## Tuning the Fermi velocity of NiCu (Cmmm) through the pressure

The aim of this part of the work was to locate the pressure for which the Fermi velocity of NiCu (Cmmm) equals 3.28 ×10⁵ m/s within a tolerance of 0.01 ×10⁵ m/s. The calculations were carried out with PBE in GPAW. Since runs are possible only at 0, 3, 6, 9 and 12 GPa, the answer is restricted to these values.

The search started from 0 GPa, which gives a value of 3.23 ×10⁵ m/s. With the first run at the edge of the range giving too low a value, the search could continue in one direction only, and the run at 6 GPa then gave 3.32 ×10⁵ m/s.

The straight line defined by the last two results crosses the target at approximately 3.3 GPa, so the next run was made at 3 GPa, the nearest available setting. It yields 3.28 ×10⁵ m/s. The result is thus within the tolerance, and the search concluded after three runs in total.

For completeness, every run discussed in this section is collected in the following table, arranged in the order in which it was carried out.

| pressure (GPa) | mean Fermi velocity (×10⁵ m/s) |
|---|---|
| 0 | 3.23 |
| 6 | 3.32 |
| 3 | 3.28 |